Finding the pressure that gives InPbS (R-3m) a chosen density

Here the task is to find the pressure that brings the density of InPbS (R-3m) to 6.739 g/cm³, with a tolerance of 0.030 g/cm³. The runs are done with rev-vdW-DF2 in VASP. The runs I have available cover 0, 1, 2 and 3 GPa and nothing in between.

To start, I take 1 GPa and get 6.930 g/cm³. Since the value is too high and pressure raises the density, I shift to 0 GPa. The result there is 6.720 g/cm³. The result lies within the tolerance of the target, so I am done after two runs. For exactly 6.739 g/cm³, interpolation between the runs gives about 0.09 GPa.